For Mo (bcc), the aim is a density of 9.992 g/cm³, within 0.005 g/cm³. The question is what strain along [111] under uniaxial stress gets there, and spline MEAM calculations in LAMMPS answer it. The search is confined to 0, +1, +2 and +3 %, as these are the only settings at which runs can be made.

To begin with, a calculation at 0 % yields 10.028 g/cm³. The result so far is too high, and physics points the way: stretching a crystal usually lowers its density. Moving accordingly to +2 % gives 9.960 g/cm³. Going by a straight line through the last two runs, the target should be near +1.1 %. The nearest setting, +1 %, produces 9.993 g/cm³. That is within the tolerance, so the search ends after three runs.